**Strain along [11-20] under uniaxial stress required for a given minimum direct gap of WMoSe2S2 (P3m1)**

This memo describes a search for the strain along [11-20] under uniaxial stress at which WMoSe2S2 (P3m1) has a minimum direct gap of 2.17 eV, with a tolerance of 0.01 eV. The calculations use HSE06@PBE in GPAW. Structural relaxation was carried out in advance with PBE+D3(BJ), not with the method used for the values reported here. Calculations are available only at the following settings: -1, 0, +1 and +2 %.

The search begins at 0 %, which gives 2.12 eV. This is below the target. As a single run does not show in which direction to move, a second run is made at +2 %. It gives 2.02 eV. The linear estimate based on the last two runs is approximately −1.0 %. The closest setting that can be used is −1 %, and it yields 2.17 eV. This meets the tolerance, and the search is complete after three runs.